# ZrTiTe4 (P2/m): strain along [001] under uniaxial stress required for a given mean nearest-neighbour distance

Task: find the strain along [001] under uniaxial stress at which the mean nearest-neighbour distance of ZrTiTe4 (P2/m) reaches 2.8019 Å, within 0.0006 Å. Calculations use r2SCAN+D3(BJ) in VASP. No settings other than -2, -1, 0, +1 and +2 % can be run.

Starting at 0 %, the result is 2.8056 Å. The result so far is too high, and stretching a crystal usually moves its atoms apart. On that basis the search continues with −1 %, which returns 2.8023 Å. This is within tolerance of the target, and the search ends.